Finding the biaxial strain in the (0001) plane at which TiNiO3 (R3c) attains a chosen mean nearest-neighbour distance

This section concerns the biaxial strain in the (0001) plane needed for the mean nearest-neighbour distance of TiNiO3 (R3c) to reach 1.8911 Å, within a tolerance of 0.0010 Å. I ran r2SCAN calculations in VASP at successive settings. Calculations can be carried out only at the following settings: -2, -1, 0, +1 and +2 %.

The initial calculation at 0 % resulted in 1.8963 Å. The value obtained so far was too high. Since stretching a crystal usually moves its atoms apart, I chose -2 % as the next setting, which gave 1.8849 Å. From a linear estimate through the last two points, the target should lie at roughly -0.9 %. I chose -1 % as the nearest available setting, which gave 1.8905 Å. The result agrees with the target within the tolerance, and the search was complete after three runs.